# Finding the thickness of a film with (101) faces that gives SrAlGaSe4 (P4/nbm) the wanted ionisation energy

I want to find the thickness of a film with (101) faces at which SrAlGaSe4 (P4/nbm) has an ionisation energy of 5.911 eV, to within 0.008 eV. The runs use BEEF-vdW in VASP. These calculations start from structures relaxed earlier with HSE06. For reference, the settings that can be run are 4.8, 7.2, 9.6 and 12 Å. Values in between cannot be computed directly.

At 12 Å the result is 5.984 eV. The value from the first run, taken at an end of the range, was too high. The settings left to try all lie on the same side of it. Of these, 7.2 Å is next, with a result of 5.911 eV. The result is within the tolerance, so no further runs are needed. The search took two runs in total.